Which of 12 crystals of space group C2/m that contain oxygen has a density of 3.28 g/cm³, within 0.10 g/cm³? The density is calculated with SevenNet-0 in SevenNet, one candidate at a time. For guidance, the mean atomic mass of each candidate is given here.

```
candidate   mean atomic mass (u)
Na3TiCo2O6                    28
Hf2In2O7                      64
Ca2LuRuO6                     45
Na3Ti2CoO6                    27
ZrHfTi2O8                     41
Fe2Sb2O7                      42
BaTi2O5                       39
Sc2Si2O7                      23
InAsOF5                       38
LuTaO4                        70
Na2VNiO4                      27
La2YAlO6                      49
```

The choice draws on earlier results for crystals of space group C2/m that contain oxygen: there, a higher mean atomic mass usually comes with a higher density. The first run, on Ca2LuRuO6, yields 5.81 g/cm³. Above the target. Next is Na3Ti2CoO6, whose mean atomic mass is lower at 27 u, giving 4.09 g/cm³. A lower mean atomic mass should lower the result, so Sc2Si2O7 (23 u) follows and gives 3.29 g/cm³. This crystal fits the target, and no further candidates are needed.